Among 14 crystals that contain niobium, we searched for one with a formation energy of -0.544 eV/atom to within 0.040 eV/atom. Each candidate was calculated in turn with PBEsol as implemented in GPAW.

The following table reports, for each candidate, the volume per atom obtained in earlier calculations.

```
candidate           volume per atom (Å³)
HfTi2NbSi4 (Pmmm)                  15.26
NbSiC2 (P6_3mc)                    12.16
TiNbC2 (R-3m)                      10.46
TiTaNb2N4 (P4/mmm)                 10.21
NbAlOs2 (Heusler)                  14.64
TaNb2VC4 (I-4m2)                   10.52
TiNbVN3 (P3m1)                      9.44
NbWAs2P2 (Cm)                      16.22
Li2NbBiSe6 (P4/m)                  25.35
BaNbMnP2 (I-4m2)                   20.14
ScNbC2 (R-3m)                      11.44
NbCu3Se4 (I-42m)                   21.30
Ta2NbPO2 (Pm)                      13.27
NbAlO4 (Pmn2_1)                    13.12
```

Among crystals that contain niobium, a larger volume per atom mostly goes with a higher formation energy, according to earlier results. We use this to guide the search. We started with NbSiC2, which gave 0.141 eV/atom. The last result exceeded the target. We therefore moved to a smaller volume per atom and calculated TiNbVN3 (9.44 Å³), obtaining -1.403 eV/atom. A linear estimate based on the last two results points to a volume per atom of about 10.95 Å³. The next candidate was therefore TaNb2VC4, at 10.52 Å³, which gave -0.579 eV/atom. It is therefore the crystal that was looked for. The search required three runs.